Here the strain along [111] under uniaxial stress is varied until the volume per atom of Li2S (antifluorite) comes to 15.19 Å³, allowing 0.01 Å³ either way. Each run is a PBE calculation in ABINIT 10.8.3. Only the following settings can be run: -3, -2, -1 and 0 %.

Starting at 0 %, the calculation gives 15.48 Å³. So far the result is too high, and because stretching a crystal usually gives it more volume, the search moves to -2 %. That run gives 15.29 Å³.

Drawing a straight line through the last two points puts the target near -3.1 %. I used -3 %, the closest available setting, and got 15.19 Å³. That is within tolerance of the target, so the search stops here.